### Selection of a crystal from films that contain tin for a set surface energy

The aim was to find which of 10 films that contain tin had a surface energy of 0.49 J/m², within 0.02 J/m². The surface energy was calculated with SevenNet-l3i5 in SevenNet for one candidate at a time. Values of the mean nearest-neighbour distance for each candidate were available from earlier calculations and are listed in the following table.

```
candidate        crystal structure    film  mean nearest-neighbour distance (Å)
GeSnO4(010)                   Cmmm   9.8 Å                                1.957
Ag3Sn(100)                    Pmmn   7.3 Å                                2.927
MgSnN2(11-20)                  R3m   3.4 Å                                1.973
CuAu3Sn4(100)                 C2/m  16.1 Å                                2.719
Ni3Sn4(110)                   C2/m  11.6 Å                                2.579
SrSnP(100)                  P4/nmm   6.5 Å                                2.629
Mg2SnO4(010)                  Pbam   9.8 Å                                1.991
Sn2Te5(100)                   C2/m  11.7 Å                                2.958
GeSn2N4(010)                P2_1/m   8.3 Å                                1.928
CoCu3Sn4(10-10)              P-3m1   3.5 Å                                2.567
```

For films that contain tin, previous results indicated that the mean nearest-neighbour distance and the surface energy mostly moved in opposite directions, those with a larger mean nearest-neighbour distance having a lower surface energy. This informed the selection.

The search began with Ni3Sn4(110), which gave a surface energy of 0.83 J/m². Being too high, the result led to the choice of Sn2Te5(100), a crystal with a larger mean nearest-neighbour distance of 2.958 Å, which yielded 0.13 J/m². A straight line through the last two results put the target at a mean nearest-neighbour distance of about 2.763 Å. Of the candidates left, CuAu3Sn4(100) came nearest, at 2.719 Å, and it gave 0.57 J/m². The value lay above the target, so the search moved to a larger mean nearest-neighbour distance. For Ag3Sn(100), with 2.927 Å, the calculation gave 0.52 J/m². After four runs, the search was closed without a result. The rule that guided it, applied to the values already obtained, called for a mean nearest-neighbour distance between 2.927 Å and 2.958 Å. No candidate that remained untried fell within these bounds, and the nearest value found was 0.52 J/m², for Ag3Sn(100).